**Tuning the strain normal to the plane of Nb3Sb (Pm-3n) through the biaxial strain in the (001) plane**

Here the task is to find which biaxial strain in the (001) plane gives Nb3Sb (Pm-3n) a strain normal to the plane of 1.14 %, within 0.10 %, and PBEsol calculations in VASP do the work. What we have to work with is a fixed set of settings, namely -1.6, -0.8, +0.8 and +1.6 %.

Beginning at −0.8 %, the result is 0.58 %.

What we have so far is too low. Physics helps here: a crystal that is stretched in a plane usually gets thinner across it. Following that, the next setting is −1.6 %, and it gives 1.17 %.

This lands close enough to 1.14 %, so we are done after two runs.